The aim was to find, among 14 crystals that contain antimony, a crystal with a density of 5.5 g/cm³ within 0.2 g/cm³. Calculations used PET-MAD-S 1.6 in UPET, one candidate after another.

The table gives the mean atomic mass, known beforehand for all candidates.

| candidate | mean atomic mass (u) |
|---|---|
| LiSbS2 (P4/mmm) | 48 |
| PdSnSb2 (R3m) | 117 |
| Al2In4SbAs5 (Cm) | 84 |
| Sn2Sb2Te5 (Cm) | 124 |
| Ba2NbSbSe6 (P-3m1) | 96 |
| SbTe3 (R3m) | 126 |
| Ru2Sb2TeS (P2_1) | 101 |
| CdSnSb2 (I-42d) | 119 |
| PdPtSbAs (P3m1) | 125 |
| Ga2In4Sb3P3 (P3m1) | 88 |
| GaInB2Sb2P2 (P3m1) | 64 |
| AlInSbP (Cm) | 74 |
| Ag4SbAs (P4mm) | 105 |
| SrSiSb (R3) | 79 |

We guided the choice by a trend seen in earlier results for crystals that contain antimony. Those with a higher mean atomic mass mostly show a higher density. For SbTe3, the first candidate, the density is 6.6 g/cm³. The result exceeds the target. PdSnSb2, with its lower mean atomic mass of 117 u, gives 6.4 g/cm³. A straight line through the last two results points to a mean atomic mass near 76 u. The nearest candidate left is AlInSbP (74 u), and it gives 4.5 g/cm³. A straight line through the last two results puts the target at a mean atomic mass of about 97 u. Of the remaining candidates, Ba2NbSbSe6 comes nearest (96 u). It gives 5.4 g/cm³. It is therefore the crystal we were looking for. The search took four runs.